The question is at which pressure the change in volume per atom of V (bcc) reaches -6.95 %, within 0.30 %. Calculations with r2SCAN in the unnamed plane-wave code answer it. We can run calculations at the following settings only: 4, 8, 12 and 16 GPa.

The search starts at 12 GPa. The result is -5.44 %.

The first value lies above the target. One run cannot tell which way to move. A second run at 8 GPa gives -3.77 %.

A straight line through the last two runs reaches the target at about 15.6 GPa. The nearest available setting is 16 GPa. It gives -7.00 %.

The result falls inside the tolerance. The search is complete.